### Search for the biaxial strain in the (11-20) plane that gives GaInAs2 (P3m1) a target volume per atom

At which biaxial strain in the (11-20) plane does GaInAs2 (P3m1) have a volume per atom of 28.413 Å³? A deviation of up to 0.090 Å³ is accepted. The search uses PBE calculations run in SIESTA. Only the settings -1.5, 0, +1.5 and +3 % are available for runs.

Run 1: 0 %. Result: 27.193 Å³. The current value is too low. It is known that stretching a crystal usually gives it more volume. The next setting is chosen on that basis. The run uses +3 %. It gives 28.366 Å³. This value is within the tolerance around the target of 28.413 Å³. The search is complete after two runs.